Which value of the pressure gives Se (C2/m) the wanted Fermi velocity

The aim was a Fermi velocity of 6.15 ×10⁵ m/s for Se (C2/m), within 0.01 ×10⁵ m/s, by varying the pressure. Calculations used PBE+D3 in CP2K. Only 0, 0.5, 1 and 2 GPa are available as settings for the runs.

Starting at 2 GPa, we obtain 6.41 ×10⁵ m/s. The result of the first run was too high. That run used a setting at the end of the range, so only one side was left to search. With 1 GPa, the value was 6.24 ×10⁵ m/s.

A straight line through the last two runs points to about 0.47 GPa. The run at 0.5 GPa, the nearest setting, gives 6.23 ×10⁵ m/s. We went further in the same direction, to 0 GPa. This gives 6.15 ×10⁵ m/s. The result is close enough to 6.15 ×10⁵ m/s, so no further runs were needed.

All runs described above are collected in the following table, in order.

<table>
<tr><th>pressure (GPa)</th><th>mean Fermi velocity (×10⁵ m/s)</th></tr>
<tr><td>2</td><td>6.41</td></tr>
<tr><td>1</td><td>6.24</td></tr>
<tr><td>0.5</td><td>6.23</td></tr>
<tr><td>0</td><td>6.15</td></tr>
</table>